# Search among crystals with the rutile structure that contain fluorine for a target mean nearest-neighbour distance

This section describes how I searched 9 crystals with the rutile structure that contain fluorine for a mean nearest-neighbour distance of 2.4026 Å (within 0.0100 Å), computing the mean nearest-neighbour distance for each candidate in turn with PBE in VASP 6.6.1. The following table lists the mean atomic mass of each candidate, which was known before the search.

```
candidate  mean atomic mass (u)
MnF2                       31.0
FeF2                       31.3
ZnF2                       34.5
SnF2                       52.2
VF2                        29.6
NiF2                       32.2
BeF2                       15.7
CdF2                       50.1
CoF2                       32.3
```

Earlier results for crystals with the rutile structure that contain fluorine show that those with a higher mean atomic mass mostly have a larger mean nearest-neighbour distance. I used this to guide the choice of the next candidate.

For the first candidate, MnF2, the calculation gives 2.1176 Å. Since the result falls short of the target, the next candidate has a higher mean atomic mass. I took CdF2 (50.1 u) and obtained 2.2608 Å. The value is below the target. Moving to a higher mean atomic mass, I calculated SnF2, whose mean atomic mass is 52.2 u, and found 2.4038 Å. The search therefore ends here, with this crystal as the one sought.